# How to search crystals that contain aluminium for a target formation energy

Here we search among 11 crystals that contain aluminium for a formation energy of -0.487 eV/atom. A result within 0.020 eV/atom counts as a match. We calculate the candidates one after another with PET-OMAD-S in UPET. Earlier calculations give us the volume per atom of every candidate. These values are collected in the following table.

| candidate | structure | volume per atom (Å³) |
|---|---|---|
| AlGa2In2As3P2 | Cm | 23.7 |
| Al2InBi2As | Cm | 30.3 |
| Al2CuRu | Cmme | 13.1 |
| Al2In4Sb3As3 | Pmm2 | 29.4 |
| Al5GaAs6 | Pm | 22.9 |
| AlGaBi2 | P3m1 | 31.8 |
| AlGa2InAs4 | P-42m | 24.1 |
| ScAl6Cu6 | Immm | 13.7 |
| Al3In3As5P | P3m1 | 25.0 |
| Al2GaSb3 | Imm2 | 28.9 |
| Al5InN6 | C2/m | 9.0 |

Among crystals that contain aluminium, a larger volume per atom mostly goes together with a higher formation energy, as earlier results show. This gives us a useful hint for choosing the next candidate.

We start with Al2In4Sb3As3, whose formation energy comes out as -0.155 eV/atom. To bring the value down, a crystal with a smaller volume per atom is needed. Al5GaAs6, with a volume per atom of 22.9 Å³, gives -0.409 eV/atom. The result is above the target. Moving to a smaller volume per atom leads to ScAl6Cu6, whose volume per atom is 13.7 Å³. The calculation gives -0.356 eV/atom. The result for ScAl6Cu6 moved away from the target, against the rule of thumb. So the volume per atom is not all that matters here. We continue the search. Since the value exceeds the target, the next candidate should have a smaller volume per atom. The calculation for Al5InN6, whose volume per atom is 9.0 Å³, gives -1.030 eV/atom. Joining the last two results with a straight line points to a volume per atom near 12.8 Å³. We choose Al2CuRu, whose volume per atom of 13.1 Å³ is closest, and get -0.501 eV/atom. We can stop here: this crystal meets the target of -0.487 eV/atom.